I ask which of 12 crystals that contain lithium has a transverse speed of sound of 3.0 km/s, within 0.1 km/s, and calculate the transverse speed of sound for one candidate at a time with PBE in the unnamed plane-wave code. From earlier calculations, the candidates have the volumes per atom shown here.

| candidate | volume per atom (Å³) |
|---|---|
| LiYTe2 (R3m) | 37.534 |
| NaLiH4Cl2O2 (Cmcm) | 13.140 |
| NaLi2Bi3S6 (C2/m) | 22.721 |
| Li4Mg3Bi (Im-3m) | 20.483 |
| CsLiWO4 (F-43m) | 22.336 |
| LiIn2CuS4 (I-4) | 22.514 |
| Li4Zn4AsP3 (P-43m) | 16.274 |
| Na7LiSe4 (P-43m) | 25.753 |
| Li2S (P6_3/mmc) | 14.206 |
| Li7Pb2 (Cmmm) | 18.716 |
| Li2MgSn (P4/mmm) | 19.410 |
| NaLi5MnCl8 (Immm) | 19.562 |

I choose candidates with the help of earlier results for crystals that contain lithium: in these, the volume per atom and the transverse speed of sound mostly move in opposite directions, so a larger volume per atom points to a lower transverse speed of sound.

A first calculation, for Li2MgSn, gives a transverse speed of sound of 2.5 km/s. That is too low, so I turn to a crystal with a smaller volume per atom: Li2S, whose volume per atom is 14.206 Å³. It gives 3.0 km/s. This is the crystal I was looking for.